Searching crystals of three elements for a target effective electron mass

For 13 crystals of three elements, PBEsol calculations in GPAW determine the effective electron mass one crystal at a time until one matches 0.350 mₑ within 0.020 mₑ. From earlier calculations, the band gap of every candidate is known:

```
candidate  structure  band gap (eV)
ScAl5N6           R3          3.780
TiGe3O6       P4/mmm          1.788
Ca4Bi2O       I4/mmm          0.757
BaGeO3        P6_3mc          3.541
RbLiSe        P4/nmm          2.378
KClO4         I4_1/a          5.531
ScAgO2           R3m          1.859
In2HgSe4         I-4          0.530
CsAlS2          C2/c          3.463
Sn2OF5          C2/m          1.867
Cd4Te3Se       P-4m2          0.540
KLiTe         P4/nmm          2.490
Au3AsS3          R3c          1.151
```

In earlier results, crystals of three elements whose band gap is larger mostly show an effective electron mass that is larger. The choice of candidates relies on this.

For TiGe3O6, the first candidate, the calculation yields 0.275 mₑ.

To raise the value, the next candidate is RbLiSe, with a larger band gap of 2.378 eV. It gives 0.253 mₑ.

Against the rule of thumb, RbLiSe lands further from the target. The band gap alone does not decide the outcome. Since the value is too low, we move to a larger band gap and calculate CsAlS2 (3.463 eV), which yields 0.318 mₑ.

The last two results, joined by a straight line, point to a band gap of about 3.997 eV. Of the candidates left, ScAl5N6 lies closest with 3.780 eV. It gives 0.814 mₑ.

From a straight line through the last two points, the target lies at a band gap near 3.483 eV. The nearest remaining crystal, BaGeO3 at 3.541 eV, returns 0.356 mₑ.

This crystal reaches the target of 0.350 mₑ within the tolerance, and the search stops.